We search among 9 crystals of space group C222 that contain oxygen for one with a band gap of 4.62 eV within 0.20 eV, computing one candidate after the other with PBEsol in VASP. Earlier calculations give the volume per atom of each candidate, as the following table lists.

\begin{tabular}{lr}
\hline
candidate & volume per atom (Å³) \\
\hline
ScNb2AlO8 & 12.225 \\
Nb3MoO8 & 11.429 \\
HfTi2GeO8 & 11.771 \\
Ti4GeSnO12 & 19.797 \\
TiSi2O6 & 15.743 \\
ZrHfV2O8 & 12.293 \\
TiV2RuO8 & 10.956 \\
ZrSi2O6 & 17.186 \\
ZrTiMo2O8 & 12.718 \\
\hline
\end{tabular}

We let earlier results guide the choice: for crystals of space group C222 that contain oxygen, the band gap is mostly larger where the volume per atom is larger.

We start with HfTi2GeO8, which gives 2.41 eV.

That is too low, so we take a crystal with a larger volume per atom: TiSi2O6, with 15.743 Å³. It gives 4.21 eV.

Fitting a straight line to the last two results places the target at a volume per atom of about 16.648 Å³. ZrSi2O6, at 17.186 Å³, is the closest of those left, and its result is 5.05 eV.

To meet the target of 4.62 eV, the wanted crystal should have a volume per atom between 15.743 Å³ and 17.186 Å³, as the rule and the results so far indicate. No candidate that remains untried lies there. The search ends with TiSi2O6 nearest, at 4.21 eV.